At which biaxial strain in the (001) plane does the density of CoNiSi4 (P4/mmm) reach 4.87 g/cm³, within 0.01 g/cm³? Calculations with MACE-MPA-0 in MACE 0.3.16 answer this. Runs are possible only at -1, 0, +1 and +2 %.

At 0 %, the first calculation gives 4.84 g/cm³. So far the value is too low. It is known that stretching a crystal usually lowers its density. This points to -1 % as the next setting. The result is 4.88 g/cm³.

The result is close enough to the target. No further runs are needed. The runs, interpolated, place exactly 4.87 g/cm³ near -0.75 %.